This memo tracks a search through 11 crystals that contain germanium for an effective hole mass of 0.645 mₑ, within 0.080 mₑ. Each candidate is run separately with mBJ in VASP. Before these calculations, the structures were relaxed with a different method, PBEsol.

Earlier calculations give the following band gap for each candidate.

```json
[
  {"candidate": "Mg2SiGeO6 (R3)", "band gap (eV)": 6.6},
  {"candidate": "ZrHfGeSnO8 (Pm)", "band gap (eV)": 3.7},
  {"candidate": "Ge6Te2Se3S (Pm)", "band gap (eV)": 0.4},
  {"candidate": "SiGeAs2O (P2_1)", "band gap (eV)": 1.2},
  {"candidate": "Ge3SnO8 (C2/m)", "band gap (eV)": 3.1},
  {"candidate": "GeSnO4 (Pmn2_1)", "band gap (eV)": 2.8},
  {"candidate": "Zn2GeO4 (spinel)", "band gap (eV)": 3.5},
  {"candidate": "HfTiGe2O6 (I4mm)", "band gap (eV)": 2.3},
  {"candidate": "HfGeSn2O8 (P2/m)", "band gap (eV)": 3.3},
  {"candidate": "SiGe (zinc blende)", "band gap (eV)": 1.2},
  {"candidate": "HfSi2Ge4SnO16 (C2/m)", "band gap (eV)": 3.9}
]
```

Earlier results for crystals that contain germanium show that a larger band gap mostly goes with a larger effective hole mass. We use that to guide the choice.

We start with Ge6Te2Se3S. Its effective hole mass is 0.059 mₑ.

We fell short, so the next pick has a larger band gap. That is SiGeAs2O, with 1.2 eV, giving 0.602 mₑ.

That matches the target of 0.645 mₑ, and the search ends with this crystal.